The question was which of 14 crystals that contain indium had a density of 4.49 g/cm³, within 0.10 g/cm³. We calculated the density one candidate at a time, with r2SCAN+D3(BJ) in VASP.

The mean atomic mass of every candidate was already known and was listed as follows.

| candidate | structure | mean atomic mass (u) |
|---|---|---|
| GaIn3Te2S2 | P3m1 | 91.69 |
| Ga2In2Se3S | Cm | 79.76 |
| InB2SbN2 | P3m1 | 47.70 |
| InBN2 | R3 | 38.41 |
| InB5P2N4 | Amm2 | 23.90 |
| GaInS3 | P6_3/mmc | 56.14 |
| Ga3In5Te8 | P3m1 | 112.75 |
| InGeTe3 | R-3 | 114.05 |
| In2Se3 | P-3m1 | 93.31 |
| InB7N8 | Imm2 | 18.91 |
| InBr3 | C2/m | 88.63 |
| AlIn7S8 | Cm | 67.95 |
| Ga6In2Se5S3 | P3m1 | 71.19 |
| InH2N | P3m1 | 32.71 |

For crystals that contain indium, earlier results suggested that when the mean atomic mass was higher, the density was mostly higher too. That steered the choice. The search began with Ga6In2Se5S3, at 4.83 g/cm³. Since the result was above the target, we moved to a lower mean atomic mass and took GaInS3 (56.14 u), which gave 4.47 g/cm³. So this crystal was the one, and the search ended.